The question is which of 9 crystals of space group I-43m reaches an effective electron mass of 0.93 mₑ to within 0.03 mₑ. Candidates are calculated one after another with PBE in VASP.

Values of band gap from earlier calculations are given for all candidates in the table below.

| candidate | band gap (eV) |
|---|---|
| VTl3Se4 | 1.560 |
| Si | 1.339 |
| Mg4Al6SO12 | 4.083 |
| NbTl3Se4 | 2.112 |
| Ca4Al6SO12 | 3.727 |
| Na3NbSe4 | 1.280 |
| Ca4Al6O13 | 3.944 |
| Al6Cd4SO12 | 2.709 |
| TaTl3Se4 | 2.258 |

Earlier results for crystals of space group I-43m show that those with a larger band gap mostly have a smaller effective electron mass. This guides the choice of candidates.

1. The first candidate is Al6Cd4SO12, and its effective electron mass comes out at 0.38 mₑ.
2. The result falls short of the target. The next candidate therefore has a smaller band gap: Na3NbSe4 (1.280 eV), which gives 0.92 mₑ.

This crystal is therefore the one sought, and no further candidates are examined.